# Screening of crystals of space group Pmm2 that contain phosphorus for a specified density

The aim was to find, among 14 crystals of space group Pmm2 that contain phosphorus, a crystal whose density equals 9.7 g/cm³ to within 0.2 g/cm³. Each candidate was calculated in turn using r2SCAN in VASP.

Below, the candidates are listed together with their previously known mean atomic mass.

| candidate | mean atomic mass (u) |
|---|---|
| ZrHfW2P4 | 95 |
| AlGa3As3P | 61 |
| TaNb3P4 | 73 |
| CoPdAsP | 68 |
| AlIn5As2P4 | 73 |
| Ta2WMoP4 | 96 |
| In3AsP2 | 80 |
| Al2InP3 | 44 |
| In4PN3 | 67 |
| In4SbP2N | 82 |
| TaNbP2 | 84 |
| AlIn3SbP3 | 73 |
| Al6Sb3As2P | 59 |
| MgNiPI | 60 |

Earlier data for crystals of space group Pmm2 that contain phosphorus suggest that the mean atomic mass and the density vary together: where the mean atomic mass is higher, the density is mostly higher as well. The choice of candidates followed this pattern.

The initial candidate was In3AsP2, whose density came out at 5.0 g/cm³.

To raise the value, a candidate with a higher mean atomic mass was selected. ZrHfW2P4, with 95 u, gave 9.8 g/cm³.

This crystal thus satisfies the target of 9.7 g/cm³ and concludes the search.